### Pressure as a means of setting the lattice parameter c of ZrNbRu2Si2 (Pm)

The aim is to find the pressure at which ZrNbRu2Si2 (Pm) has a lattice parameter c of 11.081 Å, to within 0.005 Å. Calculations were carried out with r2SCAN in VASP 6.6.1. Only the following settings can be computed: 0, 2, 4, 6 and 8 GPa.

The value obtained at 6 GPa, the starting point, is 11.096 Å. The result up to this point is too high. Given that pressure usually shortens the lattice parameters, the setting 8 GPa is taken next, and it gives 11.069 Å. The target of 11.081 Å lies between the results for 6 GPa and 8 GPa, which are neighbouring settings, but neither result falls within the tolerance. The closer of the two is 8 GPa, with 11.069 Å. Linear interpolation between the two results places the target at about 7.1 GPa.